The question is at which biaxial strain in the (0001) plane the in-plane stress of Co4Si3Ge (R3) comes to -4.467 GPa, within 0.400 GPa. It was answered by calculations with r2SCAN using VASP. Results can be obtained at -1, -0.5, +0.5 and +1 %, and at no other settings.

The calculation at +0.5 %, the first of the series, gave 2.080 GPa. The result up to this point was too high. This, together with the fact that more stretching needs more tensile stress, led to -0.5 % being calculated next, and -2.141 GPa was obtained. A straight line through the last two runs reaches the target at about -1.05 %. The nearest available setting, -1 %, gave -4.376 GPa. This result is within the tolerance, so the search was concluded.